We want to find the biaxial strain in the (001) plane at which CuSn4 (Ccce) has a volume per atom of 24.47 Å³, allowing 0.03 Å³ either way. Each run is a calculation with CHGNet 0.3.0 in the chgnet package. Runs are available at -2, -1, 0, +1 and +2 % and at no other settings.

Starting at 0 %, the calculation returns 24.75 Å³. The result is too high, and stretching a crystal usually gives it more volume. Following that, we choose -2 % for the next run and obtain 24.47 Å³. This lies within the tolerance, so we are done.